Search over biaxial strain in the (001) plane for a chosen strain normal to the plane of PdPt4 (C2/m)

The strain normal to the plane of PdPt4 (C2/m) was to be brought to -1.345 %, within 0.100 %, by choosing the biaxial strain in the (001) plane. Each run used MACE-MPA-0 in MACE. Runs were possible only at -1, -0.5, +0.5 and +1 %.

The first run, at -0.5 %, gave 0.701 %. The value so far was too high. Since a crystal that is stretched in a plane usually gets thinner across it, the next run used +0.5 %, which gave -0.675 %. The last two results, joined by a straight line, pointed to about +0.99 %. The nearest setting was +1 %, which gave -1.337 %. This met the target: at +1 % the result was -1.337 %, after three runs.